Screening crystals of space group R-3 by band gap

Among 13 crystals of space group R-3, we search for one whose band gap is 5.251 eV within 0.200 eV. The candidates are calculated one by one with optB88-vdW, using CP2K 2026.2. The candidates and their mean nearest-neighbour distance, as known from earlier calculations, are these:

```json
[
  {"candidate": "La2WS6", "mean nearest-neighbour distance (Å)": 2.4943},
  {"candidate": "TiZnO3", "mean nearest-neighbour distance (Å)": 1.9141},
  {"candidate": "ZnPbO3", "mean nearest-neighbour distance (Å)": 2.0884},
  {"candidate": "Sr2TaBiO6", "mean nearest-neighbour distance (Å)": 2.1322},
  {"candidate": "TiZnF6", "mean nearest-neighbour distance (Å)": 1.9091},
  {"candidate": "CaMgC2O6", "mean nearest-neighbour distance (Å)": 1.4899},
  {"candidate": "ZnGeO3", "mean nearest-neighbour distance (Å)": 1.9236},
  {"candidate": "HfSnO3", "mean nearest-neighbour distance (Å)": 2.1005},
  {"candidate": "LiNbO3", "mean nearest-neighbour distance (Å)": 1.9489},
  {"candidate": "ZnSnO3", "mean nearest-neighbour distance (Å)": 2.0507},
  {"candidate": "ZrHf2S6", "mean nearest-neighbour distance (Å)": 2.5528},
  {"candidate": "CaSnB2O6", "mean nearest-neighbour distance (Å)": 1.5574},
  {"candidate": "MoTe3O12", "mean nearest-neighbour distance (Å)": 1.9689}
]
```

In crystals of space group R-3, as earlier results show, the band gap mostly decreases as the mean nearest-neighbour distance becomes larger. This served as our guide in the search. For La2WS6, the first candidate, the calculated band gap is 0.000 eV. Since the value is too low, the next choice is CaSnB2O6, with a smaller mean nearest-neighbour distance of 1.5574 Å. Its result is 3.726 eV. To bring the value up, we take CaMgC2O6, which has a smaller mean nearest-neighbour distance (1.4899 Å). This gives 5.210 eV. This is the crystal we were looking for, so the search ends here.